# Strain normal to the plane of Li2AuSn (F-43m) as a function of biaxial strain in the (111) plane

This search determines the biaxial strain in the (111) plane that gives Li2AuSn (F-43m) a strain normal to the plane of −0.47 % within 0.10 %. Each run is an r2SCAN calculation in GPAW 26.7.0. No runs can be made at settings other than -2.4, -1.2, +1.2 and +2.4 %.

The search begins at −1.2 %, which gives 0.60 %. The last result is too high. Given that a crystal that is stretched in a plane usually gets thinner across it, the search moves to +2.4 %. This setting yields −0.80 %.

A straight line through the last two runs reaches the target at about +1.6 %. The nearest available setting is +1.2 %, which gives −0.45 %. With this result the target of −0.47 % is met within the tolerance, after three runs in total.